# Finding the biaxial strain in the (001) plane that gives MgO2 (Pa-3) a target minimum direct gap

For MgO2 (Pa-3), find the biaxial strain in the (001) plane that gives a minimum direct gap of 6.77 eV, to within 0.01 eV. You compute each setting with HSE06 in the unnamed plane-wave code. Only the settings -4.5, -3, -1.5 and 0 % are available for runs.

Run one uses 0 % and returns 6.69 eV. Since the first run sits at an end of the available range and falls short of the target, the search continues on the one side that is left. The next run uses -3 % and gives 6.77 eV. With this result the search is complete.